This section determines the biaxial strain in the (0001) plane at which the density of states near the Fermi level of Co2Ni2Pt (R-3m) reaches 1.26 states/eV per atom, within 0.01 states/eV per atom. The question is answered by calculations with PBE in FLEUR. The crystal structures used in these calculations had previously been relaxed with PBEsol. The set of permitted settings comprises -0.8, 0, +0.8 and +1.6 % and nothing beyond these.

The starting point is 0 %, which gives 1.20 states/eV per atom. This value is too low, and a single run does not indicate in which direction to proceed. A second run is therefore made at +0.8 %, giving 1.22 states/eV per atom. The last step went in the right direction but not far enough. The next run is therefore made at +1.6 %, further along, and gives 1.26 states/eV per atom. This value lies within the tolerance, and the search concludes.